The aim is a crystal among 15 crystals that contain gadolinium whose Young's modulus is 66.7 GPa, within 7.0 GPa. The Young's modulus is obtained with PBEsol in the unnamed code for one candidate after another. For each candidate, the mean nearest-neighbour distance is known from earlier calculations:

```json
[
  {"candidate": "GdSb", "structure": "rock salt", "mean nearest-neighbour distance (Å)": 3.086},
  {"candidate": "Gd4BiSbN4", "structure": "P4/mmm", "mean nearest-neighbour distance (Å)": 2.500},
  {"candidate": "GdP", "structure": "rock salt", "mean nearest-neighbour distance (Å)": 2.826},
  {"candidate": "GdCu", "structure": "CsCl type", "mean nearest-neighbour distance (Å)": 2.982},
  {"candidate": "Gd2C", "structure": "R-3m", "mean nearest-neighbour distance (Å)": 2.468},
  {"candidate": "LiGd", "structure": "CsCl type", "mean nearest-neighbour distance (Å)": 3.197},
  {"candidate": "GdGa3O6", "structure": "C2/m", "mean nearest-neighbour distance (Å)": 1.904},
  {"candidate": "GdYSc2O6", "structure": "Pmn2_1", "mean nearest-neighbour distance (Å)": 2.110},
  {"candidate": "Gd4BiSbO4", "structure": "P4/mmm", "mean nearest-neighbour distance (Å)": 2.490},
  {"candidate": "Gd2O3", "structure": "P-4m2", "mean nearest-neighbour distance (Å)": 2.284},
  {"candidate": "Gd3YSc4O12", "structure": "Pm", "mean nearest-neighbour distance (Å)": 2.113},
  {"candidate": "Gd2O3", "structure": "P-3m1", "mean nearest-neighbour distance (Å)": 2.297},
  {"candidate": "Gd2BiN", "structure": "P4/nmm", "mean nearest-neighbour distance (Å)": 2.495},
  {"candidate": "GdScO3", "structure": "Pnma", "mean nearest-neighbour distance (Å)": 2.115},
  {"candidate": "GdAg", "structure": "CsCl type", "mean nearest-neighbour distance (Å)": 3.126}
]
```

Earlier data on crystals that contain gadolinium show that the Young's modulus is mostly lower where the mean nearest-neighbour distance is larger. This holds for crystals that contain gadolinium and directs the search.

1. The first candidate is GdP, with a Young's modulus of 142.0 GPa.
2. The target lies below this value, so LiGd, at a larger mean nearest-neighbour distance of 3.197 Å, is calculated next: 41.4 GPa.
3. By a straight line through the two latest results, the target lies near a mean nearest-neighbour distance of 3.104 Å. The nearest remaining candidate is GdSb, with 3.086 Å, which gives 88.8 GPa.
4. Linear estimation places the target at a mean nearest-neighbour distance near 3.138 Å. Among the candidates left, GdAg lies nearest, at 3.126 Å, and its result is 68.3 GPa.

This is the crystal sought. The search took four runs.